### Crystals of three elements: screening for a target band gap

Among 10 crystals of three elements, a crystal with a band gap of 1.4 eV is sought, within a tolerance of 0.1 eV. Each candidate is calculated in turn, with revPBE in VASP 6.6.1. The geometries were not relaxed in these calculations but taken from an earlier relaxation with PBEsol.

The mean atomic mass is already known for every candidate and is listed below.

```
candidate	mean atomic mass (u)
GeSn2C (R3m)	80.52
Si3GeO8 (P2)	23.74
TlCuSe2 (I-42d)	106.47
HfSiO4 (Cmmm)	45.10
GeSn3O8 (P2)	46.40
LiGaS2 (P-4m2)	35.20
Mn6GaSn (P-6m2)	64.76
AuPdSn8 (C222)	125.31
Al2AsP (Ima2)	39.96
RuPbO3 (I4/mcm)	71.25
```

The choice is guided by a trend seen in earlier results for crystals of three elements: where the mean atomic mass is higher, the band gap is mostly smaller.

The first calculation, for GeSn2C, yielded 0.0 eV. The value lies below the target. The next calculation was for GeSn3O8, which has a lower mean atomic mass (46.40 u), and the result was 1.4 eV. The result matches the target of 1.4 eV, so this is the crystal that was looked for. The search took two runs.